Crystals of two elements: screening by bulk modulus

Search among 12 crystals of two elements for one with a bulk modulus of 46 GPa, with a tolerance of 10 GPa. The bulk modulus of each candidate is calculated in turn, with PBEsol in the unnamed plane-wave code. Known volumes per atom of the candidates, taken from earlier calculations:

```
candidate,structure,volume per atom (Å³)
ZnF2,rutile,11.6
NiPt,R-3m,13.0
LuN,rock salt,13.0
LaSe,rock salt,27.3
Nb3Au,Pm-3n,17.3
Ti2Ag,I4/mmm,16.6
Ni3Sn,Pmmn,12.4
NiSi,Pmmn,11.3
TaN,P6/mmm,11.3
TaRu,P4/mmm,15.5
MoIr,Pmma,14.5
K2Se,antifluorite,36.7
```

Previous data on crystals of two elements link a larger volume per atom to a lower bulk modulus in most cases, and that steers which candidate comes next. First candidate: TaN, with a bulk modulus of 300 GPa. With the value too high, LaSe comes next for its larger volume per atom of 27.3 Å³, and it gives 77 GPa. The result lies above the target, so the search moves to a larger volume per atom. K2Se, at 36.7 Å³, gives 18 GPa. Result of this search: none. From the three runs and the rule that steered them, the wanted crystal should have a volume per atom of at least 27.3 Å³ and at most 36.7 Å³. Checking the untried candidates turned up none in that range. Of the results obtained, the closest was K2Se's, 18 GPa.